This section finds the strain along [001] under uniaxial stress giving HfTiCN (P4/mmm) a volume per atom of 11.19 Å³, within 0.01 Å³, using r2SCAN calculations in the unnamed code. Runs exist for -1.6, -0.8, 0, +0.8 and +1.6 % only. Other settings are not covered.

The first run, at 0 %, gives 11.07 Å³. The current value is too low. Since stretching a crystal usually gives it more volume, the next setting is +1.6 %, which gives 11.18 Å³. This is within the tolerance, and the search ends.